Which of the 10 crystals that contain tellurium reaches an elastic constant C12 of 38.68 GPa, within 0.80 GPa, follows from calculations with PBEsol in VASP, run for one candidate at a time. For each candidate, the volume per atom is already known from earlier calculations:

```
candidate    structure  volume per atom (Å³)
MgCd3Te2Se2       P3m1                 30.93
Hg4Te3Se          P3m1                 33.22
Zn2CdTe3          P3m1                 29.96
GaCuTe2          I-42d                 26.80
Mg3TeSe2         I-4m2                 28.40
ZnAl2Te4           I-4                 29.96
CdPb2Te2S        P-3m1                 28.53
MgCd2Te3         I-4m2                 33.95
Cd5TeS4            R3m                 26.51
Zn2TeS            P3m1                 23.46
```

The search relies on a trend from earlier results for crystals that contain tellurium: where the volume per atom is larger, the elastic constant C12 is mostly lower.

Hg4Te3Se comes first and gives 37.52 GPa. Too low. A candidate with a smaller volume per atom follows, namely Zn2CdTe3 at 29.96 Å³, and yields 32.29 GPa. Contrary to the rule of thumb, the value for Zn2CdTe3 lies further from the target, so other factors besides the volume per atom play a part. Since the value lies below the target, the search picks CdPb2Te2S, whose volume per atom of 28.53 Å³ is smaller. It gives 38.82 GPa. This crystal meets the target of 38.68 GPa, so no further candidate follows.